We want to find, among 15 crystals that contain erbium, one with a Fermi velocity of 0.67 ×10⁵ m/s (within 0.03 ×10⁵ m/s). Each candidate is calculated in turn using PBE in VASP.

For each candidate we already have the mean nearest-neighbour distance from earlier calculations:

```
candidate     structure  mean nearest-neighbour distance (Å)
ErH2           fluorite                                2.264
ErAlAu     half-Heusler                                2.867
ErZn          CsCl type                                3.103
ErTlTeSe            R3m                                3.070
ErS           rock salt                                2.785
ErLu            WC type                                3.498
ErS            P6_3/mmc                                2.730
ErAs          rock salt                                2.915
ErS           NiAs type                                2.818
LiErHg2         Heusler                                3.110
ErPtBi     half-Heusler                                2.935
LiErSe2            R-3m                                2.843
ErAuSn     half-Heusler                                2.935
ErBi          rock salt                                3.195
ErSb          rock salt                                3.122
```

Earlier results for crystals that contain erbium suggest that a larger mean nearest-neighbour distance usually goes with a higher Fermi velocity, and we use that to guide the choice.

Starting with ErSb, the calculated Fermi velocity is 0.79 ×10⁵ m/s. This is too high. Going to a smaller mean nearest-neighbour distance leads to ErTlTeSe, at 3.070 Å, which gives 0.94 ×10⁵ m/s. ErTlTeSe does not follow the rule of thumb: its result is further from the target. So other factors besides the mean nearest-neighbour distance play a role. Since the result is too high, I moved to a crystal with a smaller mean nearest-neighbour distance, namely ErPtBi (2.935 Å), which gives 1.13 ×10⁵ m/s. For ErPtBi the result moved away from the target, which shows that the mean nearest-neighbour distance alone is not a reliable guide. Since the result is too high, I moved to a crystal with a smaller mean nearest-neighbour distance, namely ErS (P6_3/mmc) (2.730 Å), which gives 0.66 ×10⁵ m/s. This crystal matches the target within tolerance, which ends the search.